# Si8SnC (R3m): finding the right pressure for a target mean nearest-neighbour distance

So for Si8SnC (R3m), we're looking for the pressure where the mean nearest-neighbour distance comes out at 2.1939 Å, within 0.0040 Å. The runs are PBEsol, done in VASP. We can't pick any setting we like. We can run at 0, 3, 6 and 9 GPa, and only there.

At 0 GPa, the result is 2.2423 Å. That's our starting point. Right now we are too high. Here is the physics: pressure usually brings the atoms closer together. That points to 6 GPa. The result is 2.2008 Å. Still short of the target. We go further, to 9 GPa. There it's 2.1833 Å. We cannot meet the target of 2.1939 Å with any setting. The two neighbours 6 GPa and 9 GPa bracket it. Each one misses. The closer one is 6 GPa, at 2.2008 Å. Straight-line interpolation gives about 7.2 GPa.